The effective hole mass of crystals that contain molybdenum and the search for a target value

We search 10 crystals that contain molybdenum for an effective hole mass of 1.741 mₑ, within 0.090 mₑ, and calculate the effective hole mass for one candidate at a time with r2SCAN in VASP.

The following table shows the minimum direct gap of the candidates, which earlier calculations provide.

| candidate | structure | minimum direct gap (eV) |
|---|---|---|
| AlCuMo2O8 | P2 | 0.721 |
| Na4WMoO8 | F-43m | 4.964 |
| CsLiMoS4 | F-43m | 1.985 |
| BaMoSe4 | I4_1/a | 0.876 |
| Nb2MoO8 | Cmm2 | 2.043 |
| CaMgMo2N6 | Cm | 0.489 |
| HfMoN2O2 | C2/m | 1.260 |
| ZnMoO4 | I4_1/a | 2.265 |
| Ba3SrMo4O16 | P1 | 4.404 |
| NbVMoO8 | Cm | 1.900 |

Earlier results for crystals that contain molybdenum show that those with a larger minimum direct gap mostly have a larger effective hole mass. I use this to guide the choice.

We begin the search with AlCuMo2O8. Its effective hole mass comes out as 1.580 mₑ. The value falls short of the target. We therefore try BaMoSe4, which has a larger minimum direct gap of 0.876 eV, and obtain 1.006 mₑ. The result for BaMoSe4 moves away from the target, against the rule of thumb, so the minimum direct gap is not all that counts. We continue the search. To raise the result, we look for a crystal with a larger minimum direct gap. HfMoN2O2, at 1.260 eV, gives 1.751 mₑ. The result falls within the tolerance, so this is the crystal the search is after.